**Matching a target volume per atom within crystals that contain arsenic**

We are looking for a crystal among 8 crystals that contain arsenic with a volume per atom of 21.581 Å³, give or take 0.200 Å³. Each candidate is calculated in turn with AM05 in ABINIT. For each candidate the mean atomic mass is already available:

| candidate | structure | mean atomic mass (u) |
|---|---|---|
| AlAs | zinc blende | 51 |
| Al3AsP2 | Imm2 | 36 |
| Ga2BiAs | P-4m2 | 106 |
| GaAs | zinc blende | 72 |
| Al5As2P3 | I-4m2 | 38 |
| InAs | zinc blende | 95 |
| Li2As2C | I4/mmm | 35 |
| Ga2AsP | P-4m2 | 61 |

For crystals that contain arsenic, earlier results suggest that the mean atomic mass and the volume per atom tend to rise together: a higher mean atomic mass mostly means a larger volume per atom. That guides which candidate to try. Our first calculation is for Al3AsP2. The result is 21.336 Å³. That is too low. The next candidate, Al5As2P3, has a higher mean atomic mass (38 u) and gives 21.504 Å³. This crystal meets the target of 21.581 Å³ within the tolerance, and the search ends.